Biaxial strain in the (100) plane as a control on the band gap of SnS2 (I-42d)

We sought the biaxial strain in the (100) plane at which the band gap of SnS2 (I-42d) reached 1.43 eV to within 0.01 eV, using LDA calculations in GPAW. The available runs covered -4.5, -3, -1.5 and 0 % and no other settings.

We started at -1.5 %, which gave 1.41 eV. Too low, with no direction known from one run: the next run was at -3 % and gave 1.36 eV. The previous step led away from the target, so 0 % came next. It gave 1.43 eV. It was within the tolerance, so the search stopped there.